We searched 11 crystals of three elements for a crystal whose mean nearest-neighbour distance equals 2.70 Å to within 0.03 Å, calculating one candidate at a time with PET-OMat-S in UPET. The mean atomic mass was already known for every candidate and is listed below.

| candidate | mean atomic mass (u) |
|---|---|
| NaNbN2 (R-3m) | 36 |
| Ta2AlCo (Pmmm) | 112 |
| MgNi3O4 (Pm-3n) | 33 |
| ZrFeF6 (Fm-3m) | 33 |
| MgZnSe2 (P-4m2) | 62 |
| Cd3Hg2Se5 (I-4m2) | 113 |
| Al2HgS4 (I-4) | 55 |
| Zr2Si3C5 (R3m) | 33 |
| GaAgSe2 (I-42d) | 84 |
| CoCu3Ag (Imm2) | 71 |
| GaIn3As4 (Cm) | 89 |

Earlier results for crystals of three elements showed that those with a higher mean atomic mass mostly had a larger mean nearest-neighbour distance. This guided the choice of candidates.

Starting with Zr2Si3C5, we obtained 1.98 Å. The value was below the target. A crystal with a higher mean atomic mass, Ta2AlCo at 112 u, was calculated next and yielded 2.73 Å. With this result, the crystal that was looked for had been found.